Which of 9 films that contain titanium has an ionisation energy of 5.4 eV, within 0.1 eV? We calculate the ionisation energy for one candidate at a time with r2SCAN in the unnamed plane-wave code. Before the calculations, each structure was relaxed using PBEsol.

The following table gives the band gap of the candidates, taken from earlier calculations.

```
candidate          crystal structure    film  band gap (eV)
TiVO4(010)                        Pc   9.1 Å            0.3
HfTiCo2Sb2(11-20)                R3m   8.4 Å            0.3
TiCrO4(100)                   Pmn2_1   4.4 Å            0.3
TiSiN2O(010)                      Cc  11.6 Å            2.2
CdTiO3(10-11)                    R-3  13.0 Å            3.3
ZrTiPb2O6(010)                  Amm2   4.0 Å            1.7
TiWO4(100)                      Imm2   8.0 Å            0.2
HfTiO4(001)                     C2/m   7.2 Å            3.3
Ti3O5(001)                      Cmcm   5.0 Å            1.2
```

For films that contain titanium, earlier results link a larger band gap to a higher ionisation energy in most cases. The choice of candidates follows this rule.

The first candidate is HfTiO4(001). Its ionisation energy comes out as 6.4 eV.

Since the value is above the target, the next choice is TiSiN2O(010), whose band gap is smaller at 2.2 eV. The result is 5.4 eV.

This crystal is the one that was looked for, and the search ends.